At which biaxial strain in the (0001) plane does Si3Ge2C (P3m1) have a density of states near the Fermi level of 0.247 states/eV per atom? We accept a deviation of 0.006 states/eV per atom. The calculations use PBE in ABINIT 10.8.3. Structure relaxation was a separate step. It used another method, PBEsol. The available settings are -4.5, -3, -1.5 and 0 %. No other values can be used.

First we calculate at 0 %. This gives 0.126 states/eV per atom.

The first run used the setting at one end of the range, and its value is too low. Only settings on one side are left. The next run uses -1.5 %. It gives 0.156 states/eV per atom.

That was the right direction, but we are not there yet. Next we run at -3 %. It gives 0.209 states/eV per atom.

A straight line through the last two runs reaches the target at about -4.1 %. The nearest available setting is -4.5 %. It gives 0.248 states/eV per atom.

This is within the tolerance, so the search ends.

The following table gives each run from the steps above, in the order they were made.

| strain (%) | DOS within 0.2 eV of the Fermi level (states/eV per atom) |
|---|---|
| 0 | 0.126 |
| -1.5 | 0.156 |
| -3 | 0.209 |
| -4.5 | 0.248 |